**Picking a candidate from crystals that contain gallium with a given Grüneisen parameter**

To find which of 11 crystals that contain gallium has a Grüneisen parameter of 0.49 within 0.07, I calculated the Grüneisen parameter for one candidate at a time with PET-OMAD-S in UPET. For each candidate, the bulk modulus is known from earlier work. The table lists them.

```
candidate,structure,bulk modulus (GPa)
ScGaNi2,Heusler,138.3
Al3GaSb4,P-43m,47.1
GaInN2,I-42d,152.6
AlGa3Sb4,P-4m2,48.2
AlGa3P4,R3m,79.5
GaRh,CsCl type,187.9
TaGa3,I4/mmm,132.5
Ga3AlAs4,P-43m,64.3
GaInO2,R-3m,131.7
Al3GaO6,R3,231.0
GaIn2As3,I-4m2,56.1
```

Earlier results for crystals that contain gallium show that those with a higher bulk modulus mostly have a larger Grüneisen parameter. That is a useful guide when choosing the next candidate.

1. I started with Ga3AlAs4, which gives 0.65.
2. That is too high, so the next candidate should have a lower bulk modulus: GaIn2As3, with 56.1 GPa. It gives 0.88.
3. Contrary to the rule of thumb, GaIn2As3 ends up further from the target, so other things besides the bulk modulus matter. We are above the target, so I chose Al3GaSb4, which has a lower bulk modulus (47.1 GPa). The calculation gives 0.47.

So this crystal is the one, found after three runs.